## Screening of crystals that contain gallium for a wanted effective electron mass

Calculations with PBEsol in VASP are made for one candidate at a time, to find which of 14 crystals that contain gallium has an effective electron mass of 0.223 mₑ within 0.020 mₑ. The band gap of each candidate is known from earlier calculations and is listed below.

```
candidate      structure  band gap (eV)
Zn2GaCuS4          I-42m          1.300
Ga3B2P5              R3m          0.412
AlGa6As4P3           R3m          0.932
Y3GaO6            Cmc2_1          3.723
YGaIn2O6           P-6m2          1.407
Y3ScGa2N6             Cm          1.738
GaInCu2S4            I-4          0.435
AlGaS5               I-4          2.036
YGa2InN4             I-4          1.307
YScGa2O6           P-3m1          2.661
Y5GaN6             P-6m2          0.977
GaIn3P4             Pmm2          0.721
Al2Ga3BN6           P3m1          2.760
Al2GaIn5Sb2P6       Fmm2          0.341
```

For crystals that contain gallium, a larger band gap has mostly been found together with a larger effective electron mass. The next candidate is chosen on this basis.

An effective electron mass of 0.622 mₑ is obtained for the first candidate, AlGaS5.

Since the target has been exceeded, Al2GaIn5Sb2P6 is chosen for its smaller band gap of 0.341 eV, and it gives 0.063 mₑ.

A straight line through the last two results places the target at a band gap of about 0.826 eV. Of the remaining candidates, GaIn3P4 comes nearest (0.721 eV) and gives 0.061 mₑ.

For GaIn3P4, the value departs from the target against expectation. Evidently more than the band gap matters, and further candidates are calculated. As the value is too low, Y3ScGa2N6 is calculated next, its band gap being larger at 1.738 eV. The result is 0.288 mₑ.

The last two results, joined by a straight line, suggest a band gap of about 1.447 eV. Among those left, YGaIn2O6 (1.407 eV) is closest, and it gives 0.213 mₑ.

With this result, the search is concluded. This crystal meets the target.